Biaxial strain in its plane needed for a chosen minimum optical phonon frequency in SnSe (single layer)

This search finds the biaxial strain in its plane for which the minimum optical phonon frequency of SnSe (single layer) equals 40 cm⁻¹ within 1 cm⁻¹. Calculations: PBEsol, VASP. The search is limited to 0, +1.5, +3 and +6 %. Runs at other settings are not possible.

A first calculation at +1.5 % returns 37 cm⁻¹. That is too low. We need a second point to see the trend and choose +6 %. The result is 46 cm⁻¹. From the last two runs, a straight line hits the target at roughly +3.0 %. At +3 %, the closest setting, the result is 40 cm⁻¹. This lies within the tolerance of the target. The search took three runs.